## LuNi4Sn (F-43m): locating the biaxial strain in the (001) plane that yields a chosen volume per atom

Target for this series: a volume per atom of 14.301 Å³ for LuNi4Sn (F-43m), within 0.009 Å³, by adjusting the biaxial strain in the (001) plane. Calculations are done with MACE-MPA-0 in MACE. No settings other than -1, -0.5, 0, +0.5 and +1 % could be computed in this series.

A first calculation was made at +0.5 %. It gave 14.250 Å³. It is known that stretching a crystal usually gives it more volume. As the present value is too low, the search moved to +1 %, which gave 14.298 Å³. The target is thus met within the tolerance, and the search concludes.